# Control of the band gap of GaAgO2 (R-3m) by shear strain between [1-100] and [11-20]

The question was at which shear strain between [1-100] and [11-20] the band gap of GaAgO2 (R-3m) comes to 1.04 eV, within 0.01 eV. We answered it with r2SCAN calculations in VASP. Calculations are available only at 0, +2.25, +4.5 and +6.75 %.

The initial run at 0 % resulted in 1.07 eV.

Starting at the limit of the range, the first run gave too high a value. The remaining settings all lie on one side of it. Of these, +2.25 % comes next. Its run gives 1.04 eV.

This lies within the tolerance of the target value. No further runs are needed.